This search looks for the biaxial strain in the (10-10) plane that gives SiGe (P-6m2) a mean nearest-neighbour distance of 2.441 Å. The tolerance is 0.001 Å. Each run uses GFN1-xTB in tblite. Only -1.5, -1, -0.5 and 0 % can be used. Other settings are not available for runs.

The opening run uses 0 %. It yields 2.456 Å. So far the result is too high. Since stretching a crystal usually moves its atoms apart, the search moves to -1 %. That run gives 2.441 Å. The result meets the target of 2.441 Å within the tolerance. The search stops after two runs.